We wanted to find the biaxial strain in the (001) plane at which ZrHfNi2Si4 (Pm) had a mean nearest-neighbour distance of 2.4708 Å, give or take 0.0030 Å. For that we ran PET-OMat-S in UPET. Only the settings -3, -1.5, 0, +1.5 and +3 % are admissible for the calculations.

Our first try was at 0 %, which came out at 2.4636 Å. At this point the value was too low. We knew that stretching a crystal usually moves its atoms apart, so we moved to +3 %, which gave 2.4933 Å. With the target caught between the runs at 0 % and +3 %, the next step was +1.5 %, between them. The result was 2.4769 Å. We had bracketed 2.4708 Å between the neighbouring settings 0 % and +1.5 %, but both results missed it by more than the tolerance. +1.5 % was the closer, with 2.4769 Å. If we drew a straight line between the two, it met the target at around +0.8 %.